The question here is at which pressure the lattice parameter c of TiTaN2 (P-6m2) reaches 5.3661 Å, within 0.0030 Å. We answer it with PET-MAD-S 1.6 calculations in UPET 0.3.1. Keep in mind that runs are possible only at 0, 2, 4 and 8 GPa, and at no other setting.

First we try 0 GPa. The result is 5.3946 Å. Here the physics tells us where to go: pressure usually shortens the lattice parameters. Our value is too high, so we step to 4 GPa and get 5.3672 Å. This result is close enough to the target of 5.3661 Å, which ends the search.